To find an ionisation energy of 6.977 eV within 0.100 eV among 12 films with (110) faces that contain oxygen, the candidates are calculated one by one with r2SCAN in VASP 6.6.1. The crystal structures used in these calculations had previously been relaxed with PBEsol.

Earlier calculations give the band gap of each candidate, listed in the following table.

<table>
<tr><th>candidate</th><th>crystal structure</th><th>film</th><th>band gap (eV)</th></tr>
<tr><td>MgZnO2(110)</td><td>P4/mmm</td><td>10.6 Å</td><td>1.9</td></tr>
<tr><td>BaSrO2(110)</td><td>P4/mmm</td><td>10.7 Å</td><td>2.4</td></tr>
<tr><td>MgO(110)</td><td>rock salt</td><td>8.9 Å</td><td>2.6</td></tr>
<tr><td>NbGaO4(110)</td><td>C2/m</td><td>10.8 Å</td><td>3.8</td></tr>
<tr><td>ZrSiSeO3(110)</td><td>–</td><td>9 Å, Se at the surface</td><td>1.6</td></tr>
<tr><td>CdO(110)</td><td>zinc blende</td><td>7.2 Å</td><td>0.9</td></tr>
<tr><td>Lu2Si2O7(110)</td><td>C2/m</td><td>15.9 Å</td><td>4.7</td></tr>
<tr><td>KTi2AlO6(110)</td><td>Amm2</td><td>6.4 Å</td><td>0.7</td></tr>
<tr><td>ZrHfO4(110)</td><td>I4_1/a</td><td>7.1 Å</td><td>4.1</td></tr>
<tr><td>MoSnO4(110)</td><td>I4_1md</td><td>4.7 Å</td><td>3.0</td></tr>
<tr><td>HfSiO4(110)</td><td>I4_1/amd</td><td>9.3 Å</td><td>5.1</td></tr>
<tr><td>Cd2As2SeO6(110)</td><td>–</td><td>11 Å, Se at the surface</td><td>2.1</td></tr>
</table>

Among films with (110) faces that contain oxygen, a larger band gap mostly goes with a higher ionisation energy, according to earlier results. The search makes use of this.

The calculation for ZrSiSeO3(110), taken first, yields 5.629 eV. The result lies below the target. The search therefore moves to MoSnO4(110), whose band gap is larger at 3.0 eV, and obtains 6.882 eV. The crystal therefore meets the requirement, and no further candidate is examined.